Which pressure gives Zn3Al2Ge3N8 (Cmm2) a density of 5.212 g/cm³, to within 0.010 g/cm³? SevenNet-0 runs in SevenNet settle this. Runs are possible only at the following settings: 0, 2.5, 5 and 7.5 GPa.

First run: 7.5 GPa, giving 5.360 g/cm³.

2.5 GPa is chosen next, because the value is too high and pressure raises the density. It gives 5.212 g/cm³.

This lies within the tolerance of the target, so no further run is needed. Total: two runs.